Using LAMMPS 22 Jul 2025 with Buckingham, we determine the biaxial strain in the (010) plane at which the density of TiO2 (Pbca) comes to 4.142 g/cm³, allowing a tolerance of 0.005 g/cm³. Runs are limited to -1.6, -0.8, 0, +0.8 and +1.6 %, and no intermediate settings are available.

A first calculation is made at 0 % and gives 4.184 g/cm³.

So far the value is too high. It is known that stretching a crystal usually lowers its density. The search therefore moves to +1.6 %, which gives 4.141 g/cm³.

This lies within the tolerance, and the search is complete after two runs in total.

From an interpolation between the runs, exactly 4.142 g/cm³ would lie near +1.563 %.